This entry searches 10 single layers that contain bromine for an electron affinity of 4.449 eV within 0.070 eV. Each candidate is calculated in turn with HSE06 in VASP. All crystal structures are those relaxed with PBE before the present runs. The table lists the band gap of every candidate, taken from earlier calculations.

```
candidate  band gap (eV)
GdLuBr6             5.44
GaAgBr4             2.64
InBr                3.09
ZnHgBr4             3.19
Hg2SnBr6            2.42
CuBr                3.17
LiGaBr4             3.28
Pb3Br4Cl2           3.75
MgSnI4Br2           2.09
CdBr2               4.46
```

Among single layers that contain bromine, a larger band gap has mostly gone with a smaller electron affinity in earlier results. The choice of the next candidate relies on this, within single layers that contain bromine only. A first calculation for InBr yields 2.384 eV. The result falls short of the target. Next is Hg2SnBr6, whose band gap is smaller at 2.42 eV, and it gives 4.628 eV. Drawing a straight line through the last two results gives a band gap near 2.47 eV. GaAgBr4, with 2.64 eV, is the closest left and gives 4.471 eV. This crystal is the one sought, and the search ends after three runs.